This search looks for the biaxial strain in the (001) plane at which the mean nearest-neighbour distance of PtS (P4_2/mmc) equals 2.290 Å, to within 0.001 Å. All runs are done with PBEsol in VASP 6.6.1. Runs can only be done at -4.5, -3, -1.5 and 0 %.

The search starts at 0 %. The result is 2.306 Å. The current result is too high, and stretching a crystal usually moves its atoms apart. The search therefore continues with -3 %, which gives 2.294 Å. By a linear estimate from the last two runs, the target lies at about -4.0 %. The next run uses the nearest setting, -4.5 %, and gives 2.290 Å. This is within the tolerance. The search is complete.